Let's find which biaxial strain in the (001) plane brings the volume per atom of VW (Cmmm) to 14.477 Å³, within 0.030 Å³. The calculations use PBE in CP2K 2026.2. The set of possible runs is limited to -2, -1, 0, +1 and +2 %.

At 0 %, the first calculation comes out at 14.741 Å³. The current value is too high. It is known that stretching a crystal usually gives it more volume. Following that, the next setting is -2 %, with a result of 14.487 Å³. This is close enough to the target of 14.477 Å³, and we can stop.